This search looks for a volume per atom of 11.842 Å³, within 0.700 Å³, among 13 crystals of space group P4/mmm. Each candidate is calculated in turn, using PET-MAD-S 1.6 in UPET.

Candidates and their known mean atomic mass:

```
candidate  mean atomic mass (u)
Sc2PCl3                      38
SnSb                        120
LiCuH2                       18
HgPbTeS                     142
HfAl                        103
NbCu2Pt                     104
Lu6ZnInC2                   125
Na2TiWO6                     37
VAl                          39
MgCdS2                       50
Ba2NbInO6                    58
ScInN2                       47
SrCaPBr                      60
```

Among crystals of space group P4/mmm, a higher mean atomic mass mostly goes with a larger volume per atom. Earlier results show this, and the search uses it.

First candidate: MgCdS2. Result: 19.127 Å³. Above the target, so we move to a lower mean atomic mass. LiCuH2 has 18 u and gives 7.135 Å³. A straight line through the last two results puts the target at a mean atomic mass of about 31 u. Among those left, Na2TiWO6 comes nearest (37 u). It gives 11.509 Å³. This crystal is the match. The search took three runs.